Which of these 10 crystals of space group P-3m1 has an elastic constant C11 of 330.5 GPa, within 9.0 GPa? Each candidate is calculated in turn, with MACE-MPA-0+D3(BJ) in MACE.

Each candidate has a known formation energy from earlier work. The values are these:

| candidate | formation energy (eV/atom) |
|---|---|
| Zr2Hf3S10 | -1.6747 |
| Ce2TiO6 | -3.3923 |
| Sc2GaInSe6 | -0.9118 |
| Sc2GaInO6 | -2.7027 |
| Al2GaInO6 | -2.5487 |
| AlGaCu2O4 | -1.8494 |
| BaSr2Ti3O9 | -3.3609 |
| In2SeS | -0.5501 |
| Sr3SeO2 | -2.5681 |
| Sc2GaInS6 | -1.1510 |

The choice rests on earlier results for crystals of space group P-3m1. In these, the elastic constant C11 mostly falls as the formation energy rises.

Zr2Hf3S10 is calculated first. It gives 156.3 GPa. The result is below the target. So the next pick is BaSr2Ti3O9, with a lower formation energy of -3.3609 eV/atom. It gives 335.0 GPa. The tolerance is met, so this is the crystal we wanted.